For LiTi2SbS6 (R3), the strain along [0001] under uniaxial stress giving a minimum direct gap of 1.893 eV within 0.004 eV is located with PBE0 calculations in VASP. All crystal structures were relaxed beforehand with PBE. Calculations are available only at -0.75, 0, +0.75 and +1.5 %.

The calculation at 0 % comes first and gives 1.915 eV.

The value is too high. Since a single run gives no direction, a second run follows at -0.75 %, giving 1.892 eV.

This is within tolerance of the target, and the search ends.

Between the runs, interpolation gives about -0.717 % for exactly 1.893 eV.